The aim is to find, among 10 films that contain oxygen, one with a minimum direct gap of 2.875 eV to within 0.100 eV. Each candidate was calculated in turn with PBEsol in VASP. Previous calculations provide the mean nearest-neighbour distance for every candidate, listed below.

| candidate | crystal structure | film | mean nearest-neighbour distance (Å) |
|---|---|---|---|
| TiMoN2O2(001) | C2/m | 6.3 Å | 1.828 |
| Mg2Sn3O8(100) | C2/m | 4.9 Å | 1.971 |
| GaAgO2(11-20) | P3m1 | 4.7 Å | 1.917 |
| Mg3ZnO4(11-20) | R-3m | 7.5 Å | 2.035 |
| Ca4SbPO(100) | I4mm | 4.5 Å | 2.500 |
| Al2Ge2O7(001) | C2/c | 9.1 Å | 1.748 |
| CdO(110) | zinc blende | 5.4 Å | 2.114 |
| Si2N2O(110) | Cmc2_1 | 14.1 Å | 1.661 |
| CsClO3(11-20) | R3m | 12.7 Å | 1.826 |
| Si5S2O8(001) | – | 9 Å, S at the surface | 1.662 |

The choice is guided by earlier results for films that contain oxygen: in these, a larger mean nearest-neighbour distance usually comes with a smaller minimum direct gap.

First up is CsClO3(11-20): its minimum direct gap comes out at 5.238 eV. The value is too high, so the next candidate, Mg3ZnO4(11-20), has a larger mean nearest-neighbour distance (2.035 Å). It yields 1.333 eV. Linearly, the target should lie at a mean nearest-neighbour distance of about 1.952 Å. The nearest remaining crystal is Mg2Sn3O8(100) (1.971 Å), which gives 2.874 eV. So this is the one, and the search is complete after three runs.